Which of 12 crystals of space group P4/mmm has a Debye temperature of 158.19 K, within 20.00 K? To answer this, candidates are calculated one after another with MACE-MPA-0 in MACE.

Earlier calculations give the following values of volume per atom for the candidates.

```
candidate   volume per atom (Å³)
MnCuHg2                    17.66
LaSnPb2                    29.59
Sc2PN                      15.41
Ti2RuMo                    15.23
Ba3Zr2HfO9                 15.24
Ti2AlCo                    14.42
TiTaIr2                    15.44
ZrCrCN                     10.66
CoNiSn4                    20.21
TiVC2                       9.48
Ba3CaN2O                   24.86
Nb2PtRu                    16.55
```

For crystals of space group P4/mmm, earlier results show that a larger volume per atom mostly goes with a lower Debye temperature, and the choice of candidates followed this trend. For the first candidate, ZrCrCN, the result is 712.70 K. The value lies above the target. The next candidate, Ba3CaN2O, has a larger volume per atom of 24.86 Å³ and gives 247.38 K. A linear estimate from the last two results points to a volume per atom of about 27.58 Å³. The closest remaining candidate is LaSnPb2, with 29.59 Å³, which gives 159.94 K. This is within the tolerance, and the search ended after three runs with this crystal.